Out of 14 films with (10-10) faces, which one has a surface energy of 0.36 J/m² (within 0.07 J/m²)? To find out, we calculated the surface energy for the candidates one after the other, using r2SCAN in VASP. Here are the mean nearest-neighbour distances of all the candidates, as found in earlier calculations.

```
candidate         crystal structure    film  mean nearest-neighbour distance (Å)
TiMoN2(10-10)                 P-3m1   9.8 Å                                 2.08
InAgO2(10-10)                  R-3m   5.7 Å                                 2.04
AlInO3(10-10)              P6_3/mmc   5.7 Å                                 1.89
RhPb(10-10)                  P6/mmm   8.2 Å                                 2.73
LiGaPb2O6(10-10)              P-31m  18.7 Å                                 2.00
ZnS(10-10)                   P6_3mc   7.7 Å                                 2.22
AlP(10-10)                NiAs type  18.6 Å                                 2.49
CdTe(10-10)                wurtzite   7.9 Å                                 2.77
NbN(10-10)                NiAs type   5.1 Å                                 2.14
AlN(10-10)                 P6_3/mmc  11.4 Å                                 1.88
AlAs(10-10)                wurtzite  10.5 Å                                 2.41
InN(10-10)                 wurtzite   6.1 Å                                 2.07
MgO(10-10)                 wurtzite  11.4 Å                                 1.93
Pb6Te5Se(10-10)               P-3m1   7.8 Å                                 3.01
```

For films with (10-10) faces, a larger mean nearest-neighbour distance usually goes along with a lower surface energy, based on earlier results. This helped us choose the next candidate.

First we calculated MgO(10-10): 1.51 J/m². This is higher than we want, so we went to AlP(10-10), whose mean nearest-neighbour distance of 2.49 Å is larger. We get 1.18 J/m². Since this is too high, the next candidate should have a larger mean nearest-neighbour distance. We chose Pb6Te5Se(10-10) (3.01 Å) and got 0.36 J/m². This crystal fits the target of 0.36 J/m², and the search ends after three runs.